At which biaxial strain in the (0001) plane does the density of ZnS (P6_3mc) reach 4.030 g/cm³, within 0.005 g/cm³? We answer this with Stillinger-Weber calculations in LAMMPS 22 Jul 2025. We can only run the calculation at 0, +1, +2 and +3 %. No other settings are available.

The first run, at 0 %, gives 4.097 g/cm³. With the value too high, and knowing that stretching a crystal usually lowers its density, we choose +1 %. This run gives 4.062 g/cm³. A straight line through the last two runs reaches the target at about +1.9 %. The nearest available setting is +2 %. It gives 4.027 g/cm³. That is within the tolerance, so the search stops here.